Target: a mean nearest-neighbour distance of 1.9363 Å ± 0.0010 Å for CuO (P4_2/mmc). Parameter varied: pressure. Method: PBE, GPAW. Only the settings 0, 2, 4, 6 and 8 GPa are available for the calculations.

The first run is made at 6 GPa and gives 1.9428 Å. The current result is too high. It is known that pressure usually brings the atoms closer together, so the search moves to 8 GPa, where the value is 1.9362 Å.

This is within the tolerance, and the search ends. By interpolation between the runs, the setting for exactly 1.9363 Å is about 7.97 GPa.